**Matching a set density of states near the Fermi level within a group of crystals that contain rhenium**

There are 8 crystals that contain rhenium to choose from. We look for one with a density of states near the Fermi level of 1.06 states/eV per atom, within 0.02 states/eV per atom. The density of states near the Fermi level is calculated with LDA (VWN) in FLEUR MaX-R8.1, one candidate at a time. These calculations start from structures relaxed with r2SCAN.

We already have the mean atomic mass of each candidate. The table shows these values.

```json
[
  {"candidate": "Re3B (Cmcm)", "mean atomic mass (u)": 142},
  {"candidate": "ReMo3 (P4/mmm)", "mean atomic mass (u)": 119},
  {"candidate": "GaRe3 (Cmcm)", "mean atomic mass (u)": 157},
  {"candidate": "V3Re (P4/mmm)", "mean atomic mass (u)": 85},
  {"candidate": "Cr3Re (P4/mmm)", "mean atomic mass (u)": 86},
  {"candidate": "ReW3 (P4/mmm)", "mean atomic mass (u)": 184},
  {"candidate": "AlRe3 (Cmcm)", "mean atomic mass (u)": 146},
  {"candidate": "Re3C (Cmcm)", "mean atomic mass (u)": 143}
]
```

Earlier results for crystals that contain rhenium show a trend. Those with a higher mean atomic mass mostly have a lower density of states near the Fermi level. We use this to choose the next candidate.

We start with Re3B. The result is 0.56 states/eV per atom.

Too low. We move to a lower mean atomic mass and choose V3Re (85 u). The result is 1.06 states/eV per atom.

The value agrees with 1.06 states/eV per atom within the tolerance. So this crystal is the one we wanted.